# Adjusting strain along [0001] under uniaxial stress to reach a target transverse strain for WMoTe2S2 (P-6m2)

Which strain along [0001] under uniaxial stress gives WMoTe2S2 (P-6m2) a transverse strain of 0.137 %, within 0.010 %? Each run is a PET-OMAD-S+D3(BJ) calculation in UPET. Calculations can be done at -1, -0.5, +0.5 and +1 % only.

Initial setting +1 % gives -0.116 %. The last result is too low, and a crystal that is stretched in one direction usually shrinks across it. The next run therefore uses +0.5 % and gives -0.064 %.

From a linear estimate, the target lies at about -1.43 %. Running the nearest setting, -1 %: 0.133 %. That lies close enough to the target of 0.137 %, and the search stops here after three runs.